The problem is to find the biaxial strain in the (001) plane at which the density of ZrHf2NbO8 (P-4m2) reaches 8.4 g/cm³, within 0.1 g/cm³. Calculations with PET-OMat-S in UPET 0.3.1 are used to answer it. The admissible settings for a run are -1.2, 0, +1.2 and +2.4 %. No other values can be treated.

The calculation at 0 %, our starting point, gives 8.2 g/cm³. As the value found so far is too low and stretching a crystal usually lowers its density, the search continues with -1.2 %. The result at this setting is 8.4 g/cm³. The result therefore meets the target within the tolerance. In total, two runs were needed.